For Ca2SbPO6 (Fm-3m), we want to find the pressure at which the density comes to 4.61 g/cm³, within 0.02 g/cm³. We answer this with calculations using PBE in Quantum ESPRESSO. It helps to know from the start that runs are possible only at 0, 4, 8 and 12 GPa and at no setting in between.

The search starts at 0 GPa, where the result is 4.49 g/cm³. The value so far is too low. We know that pressure raises the density, so the next setting should lie on the side this points to. We try 8 GPa, which gives 4.70 g/cm³. A straight line through the last two runs reaches the target at about 4.6 GPa. The nearest setting available is 4 GPa, and it gives 4.60 g/cm³. We have reached 4.61 g/cm³ within the tolerance, and the search ends here.